Calculations with PBEsol in VASP are used to find the biaxial strain in its plane at which PdSeO3 (single layer) has an electron affinity of 4.14 eV, within 0.01 eV. Calculations can be carried out at -1.5, 0, +1.5 and +3 % and at no other settings.

The search is started at 0 %, where 4.11 eV is obtained. The value lies below the target. To establish the direction, a further run is made at +3 %, which gives 4.16 eV. By linear estimate, the target should be reached at about +1.8 %. The next run is therefore made at +1.5 %, which gives 4.14 eV. The result is close enough to 4.14 eV, so the search is ended. In total, three runs were made.